**Finding the biaxial strain in the (10-10) plane that gives SiC (P3m1) the wanted volume per atom**

Problem: at which biaxial strain in the (10-10) plane does the volume per atom of SiC (P3m1) reach 9.933 Å³, to within 0.040 Å³? We answer this with Vashishta calculations in LAMMPS 22 Jul 2025. Keep in mind that calculations are available only at -3, -1.5, 0, +1.5 and +3 %, so the answer has to be one of these settings.

The calculation at 0 % comes out at 10.318 Å³. So far the result is too high. Recall that stretching a crystal usually gives it more volume. Following that, we try -1.5 % next and obtain 10.117 Å³. Fitting a straight line to the last two results suggests -2.9 %. Rounding to the nearest available setting, we run -3 % and get 9.925 Å³. That is within the tolerance, which ends the search after three runs.